## Adjusting the pressure to obtain the required band gap in HgI (I4/mmm)

For HgI (I4/mmm), the pressure is sought at which the band gap equals 0.596 eV within 0.030 eV. The search uses rev-vdW-DF2 as implemented in Quantum ESPRESSO. Calculations can be run only at the following settings: 0, 1, 2 and 3 GPa.

A first calculation at 0 GPa returns 1.236 eV.

Next is 2 GPa, which gives 0.753 eV. It was chosen because the first run, at an extreme of the range, gave a value above the target, so only one side of the range was left to search.

Fitting a straight line to the last two results puts the target at roughly 2.7 GPa. The closest setting that can be used is 3 GPa, and it gives 0.589 eV.

With this the target of 0.596 eV is met to within tolerance, and no further runs are needed.

All runs discussed in this section are collected in the table below, in chronological order.

| pressure (GPa) | band gap (eV) |
|---|---|
| 0 | 1.236 |
| 2 | 0.753 |
| 3 | 0.589 |